I searched for the pressure at which the calculated volume per atom of TaNbSi2 (R-3m) equals 16.5 Å³ within 0.1 Å³. All runs used r2SCAN in VASP 6.6.1. I could run the calculations only at the following settings: 0, 4, 8 and 12 GPa.

A first run at 12 GPa resulted in 15.8 Å³. The last result was too low, and because pressure lowers the volume per atom, the following run used 4 GPa. It returned 16.5 Å³. Since this value lies within the tolerance, no further runs were needed, and the search took two runs in total.